Search among point defects in crystals that contain mercury for a specified change in volume per atom

For 10 point defects in crystals that contain mercury, the change in volume per atom is computed one by one with PBE using GPAW, until a value of 2.720 % within 0.200 % is found. In the following table, the distance to the site's neighbours known from earlier calculations is shown for each candidate.

| candidate | crystal structure | defect | mean distance to neighbours (Å) |
|---|---|---|---|
| Hg5Te3Se2 | Imm2 | 20% Al | 2.60 |
| Cd5HgTe3S3 | P3m1 | As-doped, cell of 36 atoms | 2.60 |
| ZnHg2Te2Se | I-4m2 | 25% P | 2.44 |
| Cu2HgSiSe4 | I-4 | Al-doped, cell of 32 atoms | 2.43 |
| ZnCd2HgTe4 | I-4 | Bi-doped, cell of 32 atoms | 3.06 |
| HgCdTe2 | P3m1 | 11.1% Al | 2.69 |
| MnHgTe2 | P-4m2 | Al-doped, cell of 32 atoms | 2.68 |
| ZnHg2SeS2 | P3m1 | 25% Br | 2.97 |
| Zn5Hg3Se8 | Pm | 6.25% As | 2.50 |
| ZnHgTeSe | Pmm2 | Br-doped, cell of 32 atoms | 2.96 |

Earlier results for point defects in crystals that contain mercury show that a larger distance to the site's neighbours mostly goes with a larger change in volume per atom. This is used to guide the choice of candidates. A first calculation is made for As-doped Cd5HgTe3S3, giving -1.423 %. Too low a value calls for a larger distance to the site's neighbours, and Br-doped ZnHgTeSe, with 2.96 Å, is calculated next, yielding 0.781 %. The value falls short of the target. Next, Bi-doped ZnCd2HgTe4 is chosen for its larger distance to the site's neighbours (3.06 Å), and 2.592 % is obtained. This crystal is accordingly taken as the one that was looked for, and no further crystals are examined.